# Finding the biaxial strain in the (010) plane that gives BaSrTi2O6 (Amm2) a set strain normal to the plane

Target: a strain normal to the plane of 0.24 % for BaSrTi2O6 (Amm2), within 0.05 %. Calculations with PBEsol in Quantum ESPRESSO 7.5 search over biaxial strain in the (010) plane. Runs can be made at -1, -0.5, +0.5 and +1 % and at no other settings.

Run one: +1 %, with -0.47 %. The value so far is too low. Since a crystal that is stretched in a plane usually gets thinner across it, the next run uses -0.5 %, which gives 0.26 %. That is close enough to 0.24 %, within tolerance, so no further run is made. Interpolating between runs puts exactly 0.24 % at about -0.459 %.